**Searching crystals that contain tungsten for a target formation energy**

The question is which of the 9 crystals that contain tungsten reaches a formation energy of -1.685 eV/atom within 0.070 eV/atom. Each candidate gets its own calculation with PBEsol in GPAW.

For all candidates the mean atomic mass is known in advance.

```json
[
  {"candidate": "ZrW3O8", "structure": "P1", "mean atomic mass (u)": 64.23},
  {"candidate": "Nb3Co7W3", "structure": "R3m", "mean atomic mass (u)": 95.60},
  {"candidate": "ReW2TeO12", "structure": "Pmmm", "mean atomic mass (u)": 54.59},
  {"candidate": "W3Mo", "structure": "P2_1/m", "mean atomic mass (u)": 161.87},
  {"candidate": "AlIr2W", "structure": "Heusler", "mean atomic mass (u)": 148.82},
  {"candidate": "CoW4P", "structure": "P4/mcc", "mean atomic mass (u)": 137.54},
  {"candidate": "Ti2Al4W3", "structure": "C222", "mean atomic mass (u)": 83.91},
  {"candidate": "Ta2W4CN5", "structure": "Cm", "mean atomic mass (u)": 98.28},
  {"candidate": "TiWN2", "structure": "P4/mmm", "mean atomic mass (u)": 64.93}
]
```

The candidates are crystals that contain tungsten. In earlier results for such crystals, a higher mean atomic mass mostly went with a higher formation energy. This rule guides the search.

The search starts with AlIr2W. The result is -0.100 eV/atom. The result is above the target, so a crystal with a lower mean atomic mass comes next. This is TiWN2, with 64.93 u. Its result is -0.972 eV/atom. The value is too high. So the next pick is ReW2TeO12, whose mean atomic mass is lower, at 54.59 u. It gives -1.696 eV/atom. This meets the target. ReW2TeO12 has -1.696 eV/atom, against -1.685 eV/atom.